The pressure at which Cs2NaAuCl6 (I4/mmm) attains a minimum direct gap of 0.6 eV, within 0.1 eV, is sought through calculations with PBE+D3 in CP2K. Structures had previously been relaxed with PBE. Values exist only at 0, 1.5, 3 and 6 GPa, with no intermediate settings.

At 0 GPa the result is 1.1 eV. The next run uses 1.5 GPa and gives 0.9 eV. It lies on the only remaining side, because the first run, at an extreme setting, was too high.

A straight line through the last two runs reaches the target at about 3.7 GPa, and the nearest available setting, 3 GPa, gives 0.8 eV. A linear estimate places the target at about 6.0 GPa. The run at the nearest setting, 6 GPa, yields 0.6 eV. This is within the tolerance of the target, and the search ends.

All runs are summarized below in the order in which they were carried out.

| pressure (GPa) | minimum direct gap (eV) |
|---|---|
| 0 | 1.1 |
| 1.5 | 0.9 |
| 3 | 0.8 |
| 6 | 0.6 |